# Finding the strain along [1-100] under uniaxial stress at which In8TeSe4S3 (P3m1) reaches a target mean nearest-neighbour distance

For In8TeSe4S3 (P3m1), I determine with r2SCAN+D3(BJ) calculations in VASP 6.6.1 the strain along [1-100] under uniaxial stress at which the mean nearest-neighbour distance comes to 2.6279 Å within 0.0003 Å. The settings available to me were -2, -1, 0, +1 and +2 %, and I have no results in between.

The initial run at 0 % gives a value of 2.6254 Å. At this point my result was too low. It is known that stretching a crystal usually moves its atoms apart, so the next setting I chose was +2 %, and it yielded 2.6285 Å. The target lies between the results at 0 % and +2 %, so I run at +1 % next. This gives 2.6270 Å. I end this search without a suitable setting. The target of 2.6279 Å falls between the results of the neighbouring settings +1 % and +2 %, and both lie outside the tolerance. The better of them is +2 %, giving 2.6285 Å. A straight-line estimate between them puts the target near +1.6 %.

The following table collects these runs in the order I made them.

| strain (%) | mean nearest-neighbour distance (Å) |
|---|---|
| 0 | 2.6254 |
| 2 | 2.6285 |
| 1 | 2.6270 |